# Picking from crystals that contain titanium a crystal with the right density

Among 11 crystals that contain titanium, the aim was to find one whose density is 3.1 g/cm³, give or take 0.1 g/cm³. Each candidate was calculated in turn with PBE+D3(BJ), using the unnamed code.

Here are the candidates with their mean atomic mass, which we already know:

\begin{tabular}{lr}
\hline
candidate & mean atomic mass (u) \\
\hline
MgTiP2Se6 (C2) & 60.8 \\
MgTiP2Te6 (C2) & 90.0 \\
Ti4Se3S5 (P3m1) & 49.1 \\
MgTiP2S6 (C2) & 32.6 \\
TiPdMoS6 (Cm) & 49.2 \\
TiNb2SnS8 (P3m1) & 50.7 \\
HfTiS4 (P-3m1) & 59.1 \\
TiAsCl (P3m1) & 52.7 \\
Ti3Br5ClF6 (C2) & 46.2 \\
Ti2BrN2Cl (Pmm2) & 39.9 \\
ZrTiTeSe3 (Pm) & 83.9 \\
\hline
\end{tabular}

Earlier results for crystals that contain titanium show that those with a higher mean atomic mass mostly have a higher density, and I used that to guide the choice.

1. I started with MgTiP2Te6, which came out at 5.4 g/cm³.
2. Since the result is above the target, I picked Ti3Br5ClF6, whose mean atomic mass is lower, at 46.2 u. It came out at 3.1 g/cm³.

So this is the crystal in question, and the search ended after two runs.